**Exercise: tuning the ionisation energy of Ge (P6_3/mmc) through the thickness of a hydrogen-capped film with (0001) faces**

The ionisation energy of Ge (P6_3/mmc) depends on the thickness of a hydrogen-capped film with (0001) faces. We look for the thickness of a hydrogen-capped film with (0001) faces at which it equals 4.462 eV, within 0.020 eV. All runs use rSCAN in VASP. The allowed settings are 6.6, 9.9, 13.2 and 16.5 Å, and no others.

Start with a run at 13.2 Å. This gives 4.381 eV.

This is too low. One run alone does not tell us which way to go, so we try 16.5 Å. It gives 4.325 eV.

Going that way made things worse. So we go the other way, to 9.9 Å, and obtain 4.472 eV.

This is within the tolerance. The search ends here.